Our question concerns GaAs (zinc blende): which pressure yields a minimum direct gap of 1.032 eV within 0.020 eV? We proceed by running r2SCAN calculations in VASP. Since calculations could be done at 0, 1, 2 and 3 GPa only, the question must be answered among these values.

A first calculation at 0 GPa yields 0.936 eV. 1 GPa comes next, because the first run sat at an extreme of the range and fell short. It gives 1.044 eV. Since this is within the tolerance of the target value, the search is complete after two runs. Interpolation between the calculated points puts the setting for exactly 1.032 eV at about 0.89 GPa.